Using PW91 in VASP, we determined the biaxial strain in its plane required for the ionisation energy of GeSe (single layer) to equal 4.722 eV within 0.020 eV. Runs are available at 0, +0.75, +1.5 and +3 % and at no other settings.

The search started at 0 %, where the value obtained was 4.610 eV.

An extreme setting was used for the first run, and its value fell short of the target. The remaining candidates therefore all lay to one side of it. Moving to +0.75 % gave 4.711 eV. With this value inside the tolerance, the search was concluded.